**Lattice parameter b of MgTe (wurtzite) as a function of share of Te replaced by Se**

Target: a lattice parameter b of 7.5303 Å (tolerance 0.0300 Å) for MgTe (wurtzite), adjusted through the share of Te replaced by Se. Method: PET-OMAD-S, UPET 0.3.1. The computed settings are restricted to 0, 25, 50, 75 and 100 %.

The first run, at 25 %, gives 7.7420 Å.

The result lies above the target. A second run at 75 %, needed to establish the direction, gives 7.4439 Å.

Drawing a straight line through the last two points places the target at about 61 %. The run at 50 %, the nearest available setting, gives 7.5831 Å.

Between the adjacent settings 50 % and 75 % the result passes the target of 7.5303 Å, but at neither setting is it within the tolerance. The best available setting is 50 % (7.5831 Å). Interpolating linearly gives approximately 59 %.